Search over the biaxial strain in the (100) plane for a target volume per atom of ZrPtSe2S2 (C2/m)

The aim was to find the biaxial strain in the (100) plane at which the volume per atom of ZrPtSe2S2 (C2/m) reached 20.351 Å³ within 0.010 Å³. This was determined from CHGNet 0.3.0+D3(BJ) calculations in the chgnet package. The grid of settings comprised -1, -0.5, 0, +0.5 and +1 % only.

At +1 %, the initial calculation yielded 20.441 Å³.

The value obtained so far was too high. Since stretching a crystal usually gives it more volume, the next run used 0 %, which gave 20.355 Å³.

This agreed with the target of 20.351 Å³ within the tolerance, and no more runs were needed after two runs.